Target: volume per atom of ZrPtS4 (P2/m) equal to 19.77 Å³ ± 0.01 Å³, varying the strain along [010] under uniaxial stress. Method: PBE+D3(BJ), run in VASP 6.6.1. Only the settings -1.2, 0, +1.2 and +2.4 % can be computed.

Run 1: at +2.4 %, result 19.85 Å³. Present result: too high. Relevant relation: stretching a crystal usually gives it more volume. Next setting: 0 %. Result at 0 %: 19.68 Å³. The linear estimate based on the last two runs is +1.3 %. At +1.2 %, the nearest setting available, the result is 19.77 Å³. With this result the target of 19.77 Å³ is reached within the tolerance, and the search stops.

All runs described above are listed below in the order in which they were made.

```json
[
  {"strain (%)": 2.4, "volume per atom (Å³)": 19.85},
  {"strain (%)": 0, "volume per atom (Å³)": 19.68},
  {"strain (%)": 1.2, "volume per atom (Å³)": 19.77}
]
```